Among 12 crystals of space group P-3m1, one with a mean nearest-neighbour distance of 3.058 Å (tolerance 0.040 Å) is sought. Candidates are calculated one after the other with PBE in Quantum ESPRESSO. The mean atomic mass of each candidate is already known and is listed in the following table.

| candidate | mean atomic mass (u) |
|---|---|
| LuScAl2O6 | 37 |
| AlInCu2Se4 | 73 |
| Na2LiF3 | 18 |
| InAu | 156 |
| Mg2ZnS3 | 35 |
| Co2Ru3 | 84 |
| NiPd | 83 |
| MgMn2F6 | 28 |
| Mn9AgIr2N3 | 69 |
| ZnSn2Te3 | 114 |
| MoTe2O9 | 41 |
| Al2GaAs3 | 58 |

For crystals of space group P-3m1, previous results indicate that the mean nearest-neighbour distance is mostly larger where the mean atomic mass is higher. This trend is used to choose candidates. The search begins with MoTe2O9. Its calculated mean nearest-neighbour distance is 1.906 Å. To bring the value up, we go to a higher mean atomic mass. The candidate ZnSn2Te3, at 114 u, gives 3.059 Å. This crystal is the one sought, and the search ends with two runs in total.